## Finding a given formation energy among crystals of space group I-4

Search among 14 crystals of space group I-4 for a formation energy of -2.3653 eV/atom (tolerance 0.1000 eV/atom). Each candidate run separately, MACE-MPA-0+D3(BJ) in MACE. Listed below: candidates and mean atomic mass (known beforehand).

```
candidate   mean atomic mass (u)
ZrHfSi2O8                   37.8
GaInCdSe4                   87.5
RbLaAu4O8                   81.4
CsLaAu4O8                   84.8
Mg4ZrGeO8                   27.8
Hg2GeSnP4                   89.6
MgCdGe2P4                   50.7
LiH2N                        5.7
BaSrZrTiO6                  46.0
Ga2HgTe4                   121.5
Al4AsP3O16                  22.2
Mg4NbAlO8                   24.7
ZrSiGePbO8                  43.9
Hg2GeSnAs4                 111.5
```

Among crystals of space group I-4, those with a higher mean atomic mass have mostly had a higher formation energy in earlier results, so the search uses mean atomic mass as a guide.

Start with ZrHfSi2O8: -3.3354 eV/atom.

Below target, so higher mean atomic mass next: RbLaAu4O8, mean atomic mass 81.4 u, gives -1.1093 eV/atom.

From the last two results, linearly, target at mean atomic mass ≈ 56.8 u. MgCdGe2P4 comes closest with 50.7 u and gives -0.1836 eV/atom.

Away from the target with MgCdGe2P4, contrary to what mean atomic mass suggested. Continuing the search. As the result lay above the target, ZrSiGePbO8 was taken next for its lower mean atomic mass of 43.9 u, and it gave -2.3400 eV/atom.

That meets the target of -2.3653 eV/atom, so this crystal is the one looked for. Stopped after four runs.